Finding a crystal with a chosen maximum zone-centre phonon frequency without LO shift among crystals that contain cadmium

We look for a crystal with a maximum zone-centre phonon frequency without LO shift of 341 cm⁻¹, give or take 7 cm⁻¹, among 12 crystals that contain cadmium. The calculations use PET-OMat-S+D3(BJ) in UPET and are done for one candidate at a time. For each candidate, the mean nearest-neighbour distance is available from earlier calculations, as listed here.

| candidate | mean nearest-neighbour distance (Å) |
|---|---|
| CdHgI4 (P-4m2) | 2.828 |
| RbCdP (P4/nmm) | 2.960 |
| CdS (zinc blende) | 2.539 |
| CdHgCl4 (P-4m2) | 2.538 |
| CdHg3I8 (P-42m) | 2.830 |
| ZnCdSeS (P3m1) | 2.414 |
| Cd4PTe2Br (Pmm2) | 2.625 |
| Cd2HgS3 (I-4m2) | 2.542 |
| CdHgBr2Cl2 (P2_1/m) | 2.705 |
| CdCu2SnS4 (I-42m) | 2.339 |
| ZnGa4CdSe8 (C2) | 2.450 |
| Mg3Cd3Te4S2 (Pm) | 2.632 |

We can be guided by a trend seen before in crystals that contain cadmium: those with a larger mean nearest-neighbour distance mostly have a lower maximum zone-centre phonon frequency without LO shift.

1. For the first candidate, CdHgI4, we obtain a maximum zone-centre phonon frequency without LO shift of 160 cm⁻¹.
2. Since the value is too low, we look for a smaller mean nearest-neighbour distance. CdCu2SnS4, at 2.339 Å, gives 344 cm⁻¹.

This crystal meets the requirement, and we stop here after two runs.